For AlSb (zinc blende), the biaxial strain in the (111) plane is sought at which the density equals 3.96 g/cm³, with a tolerance of 0.01 g/cm³. The values are obtained from calculations with PBE in Quantum ESPRESSO 7.5. Calculations can be performed only at the following settings: -1.2, 0, +1.2 and +2.4 %.

The starting point is 0 %, which gives 4.10 g/cm³.

The result so far is too high. The relation that stretching a crystal usually lowers its density determines the side on which the search continues, and the calculation at +2.4 % yields 3.96 g/cm³. The target is thereby reached within the tolerance, and the search closes after two runs.